To find which of 14 crystals of space group P2_1/c reaches a band gap of 2.1 eV (within 0.2 eV), candidates were run one by one with r2SCAN in the unnamed plane-wave code. Known values of the formation energy, from earlier calculations, are as follows.

| candidate | formation energy (eV/atom) |
|---|---|
| MgSc2GeO6 | -3.0662 |
| BaSnS2 | -1.5270 |
| TiO2 | -3.2911 |
| CoPdGe2 | -0.2557 |
| ZrO2 | -3.7473 |
| IrWO4 | -1.4909 |
| MgAlPO5 | -2.9523 |
| PdIrGe2 | -0.4184 |
| RuPSe | -0.5401 |
| Rh2SiGe | -0.7071 |
| ZrS2 | -1.7728 |
| CdP4 | -0.1425 |
| TiGeO4 | -2.5291 |
| HfS2 | -1.7320 |

For crystals of space group P2_1/c, earlier results link a higher formation energy to a smaller band gap in most cases. The choice of candidates follows that trend.

Run 1: IrWO4, with 0.0 eV. The value is below target. A lower formation energy should help, so MgAlPO5 (formation energy -2.9523 eV/atom) was run next and gives 5.9 eV. A straight line through the last two results puts the target at a formation energy of about -2.0111 eV/atom. Of the remaining candidates, ZrS2 comes nearest (-1.7728 eV/atom), and it gives 1.0 eV. Since the result falls short, TiGeO4 is chosen for its lower formation energy of -2.5291 eV/atom. Result: 2.0 eV. That matches the target of 2.1 eV, and the search ends after four runs.